We want a crystal with a maximum atomic spin moment of 1.079 μB, give or take 0.090 μB, from a set of 11 crystals of space group P4/mmm. Each candidate gets its own PBE calculation in CP2K. The crystal structures were relaxed beforehand with LDA.

Earlier calculations give the density of states near the Fermi level for each candidate:

```
candidate  DOS within 0.2 eV of the Fermi level (states/eV per atom)
MnZn2Ni                                                        0.581
ZrTa2Fe                                                        0.873
Mn6ZnCuN2                                                      0.860
NaMn6ZnN2                                                      0.750
Mn6ZnAuN2                                                      0.709
HfTa2Fe                                                        0.805
La2ScFeO6                                                      0.380
Fe2SnPbO6                                                      0.396
Mn6ZnInN2                                                      0.725
Mn6ZnAgN2                                                      0.721
Mn2CrGaN                                                       0.778
```

In earlier results for crystals of space group P4/mmm, the maximum atomic spin moment was mostly smaller where the density of states near the Fermi level was higher. This helps decide which candidate to try.

We start with Mn6ZnCuN2 and get 1.926 μB.

That is above the target. A crystal with a higher density of states near the Fermi level should help, so ZrTa2Fe (0.873 states/eV per atom) is next, giving 1.065 μB.

That fits the target of 1.079 μB. The crystal is found after two runs.